Calculations with SevenNet-0 in SevenNet 0.13.0 were run one candidate at a time to find which of 13 crystals that contain cobalt had a Young's modulus of 93.0 GPa, within 6.0 GPa.

The table below gives the volume per atom for each candidate, taken from calculations made earlier.

```
candidate    structure  volume per atom (Å³)
TiCo2Sn        Heusler                  14.1
MnFe2CoNi4        Pmmm                  11.3
MnAl4CoNi4        P4mm                  11.9
Co2NiPt           Pmmm                  12.1
ZrCoNiSi2        I-4m2                  13.7
Co4Rh3Ru5           C2                  13.1
CoPdPt6Si8          Pm                  14.9
Ta2Co           I4/mcm                  15.6
Zn2CdCo6Si3       Cmmm                  12.0
LiSc2Co        Heusler                  16.9
Ti4Ga2FeCo5       Amm2                  13.0
Co4RuMo3            C2                  13.1
CoNi2Pt           Pmmm                  12.1
```

We used a trend seen in earlier results for crystals that contain cobalt: a larger volume per atom mostly went with a lower Young's modulus. The search began with LiSc2Co. Its Young's modulus was calculated as 45.6 GPa. Since the value was too low, the next candidate had a smaller volume per atom. This was CoPdPt6Si8, with a volume per atom of 14.9 Å³, and it gave 91.1 GPa. This was the crystal in question, found after two runs.